### The biaxial strain in the (111) plane at which HfTa3C4 (Pm-3m) attains a given volume per atom

Calculations with PBE in Quantum ESPRESSO serve to find the biaxial strain in the (111) plane at which the volume per atom of HfTa3C4 (Pm-3m) equals 11.489 Å³ within 0.020 Å³. No settings other than 0, +1, +2 and +3 % were accessible to the calculations.

The initial run at +2 % yields 11.793 Å³.

Since stretching a crystal usually gives it more volume and the present value is too high, +1 % is the natural next setting. It yields 11.639 Å³.

A straight line through the last two runs reaches the target at about 0.0 %. The nearest available setting, 0 %, gives 11.489 Å³.

This falls within the tolerance, which concludes the search.